Target: density of GaAs (zinc blende) equal to 5.44 g/cm³, within 0.01 g/cm³. The strain along [110] under uniaxial stress needed is found from LDA calculations in CP2K 2026.2. No settings other than -2.4, -1.2, 0, +1.2 and +2.4 % can be run.

Starting at 0 %, a value of 5.41 g/cm³ is found. The value so far is too low. Since stretching a crystal usually lowers its density, the next setting was taken on the side this indicates: −1.2 %, which gave 5.44 g/cm³. This is within the tolerance, and the search ends.